**Selecting from crystals of four elements by minimum direct gap**

This search covers 17 crystals of four elements. It seeks a minimum direct gap of 1.394 eV (tolerance 0.100 eV) and calculates it with r2SCAN in VASP for one candidate at a time. Known formation energy of the candidates, from earlier calculations, is listed below.

| candidate | formation energy (eV/atom) |
|---|---|
| Sr2CaHf3O9 (P4/mmm) | -3.675 |
| Sc2AlInN4 (I-4m2) | -1.317 |
| Mg3Zn2CdTe6 (P31m) | -0.799 |
| ScZn2Al3O8 (Cm) | -2.916 |
| Ga8GeSnO16 (P-1) | -2.048 |
| ZrHf2SiO8 (Pm) | -3.490 |
| GaCu2BiO4 (P-3m1) | -1.037 |
| Mg3Zn2Cd3Se8 (Pm) | -1.032 |
| BeAg2GeS4 (I-42m) | -0.490 |
| SnAsPS6 (R3) | -0.073 |
| Sr2TaAlO6 (Fm-3m) | -3.411 |
| ZnSnPbSe3 (P3m1) | -0.492 |
| BaSrTi2O6 (Cm) | -3.474 |
| Ba3Zr2HfO9 (Cmmm) | -3.686 |
| Zr3SnPb2O9 (P-3m1) | -2.650 |
| Mg2Zn4Se3S3 (P3m1) | -1.087 |
| Hf2WMoO10 (Pm) | -2.789 |

Earlier results show a pattern for crystals of four elements. Those with a higher formation energy mostly have a smaller minimum direct gap, which guides the next pick.

BeAg2GeS4 is run first and yields 1.123 eV. Too low. Next comes Mg3Zn2CdTe6, with a lower formation energy of -0.799 eV/atom, giving 1.848 eV. A linear estimate gives a formation energy of about -0.606 eV/atom. The closest remaining candidate is ZnSnPbSe3, at -0.492 eV/atom, with 1.426 eV. That matches the target of 1.394 eV, so this is the crystal sought. The search ends after three runs.